We look for the strain along [001] under uniaxial stress at which MgO (P4_2/mnm) has a band gap of 3.420 eV, within 0.006 eV, and run PBEsol calculations in VASP 6.6.1 to find it. Runs exist only at the following settings: -2, -1, 0, +1 and +2 %.

The first run, at 0 %, gives 3.364 eV. Too low, but one run leaves the direction unknown. We therefore run at +1 %, which yields 3.335 eV. A linear estimate from the last two runs puts the target near -1.9 %. We run at -2 %, the closest setting available, and obtain 3.423 eV. The result is close enough to the target, and no further run is needed.